### Search for a given lattice parameter a among crystals of space group Pm-3n

This entry seeks, among 8 crystals of space group Pm-3n, one with a lattice parameter a of 4.729 Å, within 0.010 Å. The lattice parameter a is calculated for one candidate at a time with HSE06 in the unnamed plane-wave code. The mean atomic mass of each candidate is already known:

```
candidate  mean atomic mass (u)
Re3Ge                    157.81
NiMo3                     86.64
Nb3Ge                     87.84
Nb3Co                     84.41
AlMo3                     78.71
V                         50.94
Nb3Rh                     95.41
Ta                       180.95
```

In earlier results for crystals of space group Pm-3n, crystals whose mean atomic mass is higher mostly had a larger lattice parameter a. The search follows this rule within the family.

AlMo3 comes first. Its lattice parameter a is 4.919 Å. Since the result exceeds the target, V follows, its mean atomic mass being lower at 50.94 u. The result is 4.735 Å. Here the crystal that was looked for is found, and no further candidates are needed.